### Finding the strain along [0001] under uniaxial stress that gives ZnBeTeSe (R3m) a target volume per atom

Using MACE-MPA-0 in MACE, we looked for the strain along [0001] under uniaxial stress at which the volume per atom of ZnBeTeSe (R3m) equals 23.340 Å³ to within 0.030 Å³. Because runs can only be done at 0, +1, +2 and +3 %, the question has to be settled at one of these settings.

Starting from 0 %, the result is 23.259 Å³. Our current value is too low. Physics points the way here: stretching a crystal usually gives it more volume. Following that, we moved to +2 % and obtained 23.539 Å³.

A straight line through the last two runs reaches the target at about +0.6 %. The nearest available setting is +1 %, and it gives 23.398 Å³. Between the neighbouring settings 0 % and +1 % the result passes the target of 23.340 Å³, yet neither of them lands within the tolerance. The closest we can get is +1 %, which gives 23.398 Å³. A linear estimate between the two places the target at about +0.6 %.